### Which of the crystals of three elements has the desired band gap?

To find a band gap of 5.6 eV, within 0.2 eV, among 9 crystals of three elements, I ran PBE+D3(BJ) calculations in GPAW 26.7.0 for one candidate after another. The geometries used here come from an earlier relaxation with r2SCAN. For guidance, the table gives the known mean atomic mass of every candidate.

```
candidate  structure  mean atomic mass (u)
Cu4SnN4        P-43m                 47.66
MgSiO3           R3c                 20.08
Cu4SnAs4       P-43m                 74.73
BiSbSe4         Cmcm                107.77
Cd2TeSe        P-3m1                107.85
Cd5HgS6           Cm                 79.58
GeTe2O6       P2_1/c                 47.09
SrHg2Si2      I4/mmm                108.99
Rb2ICl        P4/mmm                 83.32
```

The choice of the next candidate is guided by earlier results for crystals of three elements, in which a higher mean atomic mass mostly coincided with a smaller band gap.

The first candidate is GeTe2O6, with a calculated band gap of 4.0 eV. Since the result is below the target, I chose a crystal with a lower mean atomic mass, namely MgSiO3 (20.08 u), which gave 5.6 eV. The result agrees with 5.6 eV, which identifies this crystal as the one sought.